## Pressure needed to reach a target density in AlSb (zinc blende)

We look for the pressure at which the density of AlSb (zinc blende) equals 4.51 g/cm³, allowing a tolerance of 0.01 g/cm³. The answer comes from calculations with r2SCAN in GPAW. For this question, results exist at 0, 1.5, 3 and 4.5 GPa only.

The first run, at 0 GPa, gives 4.20 g/cm³. Because pressure raises the density, a result that is too low tells us which side to search on. The next run uses 1.5 GPa and gives 4.31 g/cm³. The last two results, joined by a straight line, reach the target at about 4.2 GPa. Taking the nearest available setting, 4.5 GPa, gives 4.50 g/cm³. This is close enough to 4.51 g/cm³ to stop, after three runs in total.